This section looks for a change in volume per atom of -0.52 %, to within 0.10 %, among 12 cadmium-doped crystals that contain magnesium. The change in volume per atom of each candidate is computed separately with PBEsol in VASP. The following table gives each candidate with its distance to the site's neighbours, taken from earlier calculations.

```
candidate,crystal structure,defect,mean distance to neighbours (Å)
Mg3Ag13,P4mm,"Cd-doped, cell of 32 atoms",2.919
MgZn3Se2S2,P3m1,"Cd-doped, cell of 32 atoms",2.579
MgSnO3,R-3,"Cd-doped, cell of 40 atoms",2.282
Na4MgAu,I422,"Cd-doped, cell of 24 atoms",2.768
MgCu2,R-3m,"Cd-doped, −1.5% biaxial strain in the (111) plane, cell of 24 atoms",2.898
CaMgNi4,F-43m,"Cd-doped, cell of 24 atoms",2.898
MgZn2Se3,P3m1,"Cd-doped, cell of 24 atoms",2.616
Mg4ZnO5,R-3m,"Cd-doped, cell of 40 atoms",2.238
LaMg2,cubic Laves,"Cd-doped, cell of 24 atoms",3.033
LiMg7,P-6m2,"Cd-doped, +0.5% biaxial strain in the (0001) plane, cell of 24 atoms",3.135
MgZn2,P6_3/mmc,"Cd-doped, cell of 36 atoms",3.048
Mg3TeSeS,P3m1,"Cd-doped, cell of 24 atoms",2.617
```

Since earlier results for cadmium-doped crystals that contain magnesium mostly pair a larger distance to the site's neighbours with a smaller change in volume per atom, the candidates are chosen accordingly.

Starting with Cd-doped MgSnO3, the result is 1.95 %. Being above the target, this calls for a larger distance to the site's neighbours. Cd-doped MgCu2, at 2.898 Å, gives 0.11 %. From a straight line through the two latest results, the target corresponds to a distance to the site's neighbours of roughly 3.109 Å. Among the remaining crystals, Cd-doped LiMg7 (3.135 Å) is closest. Its result is -0.52 %. With a result inside the tolerance, this is the crystal sought, found after three runs.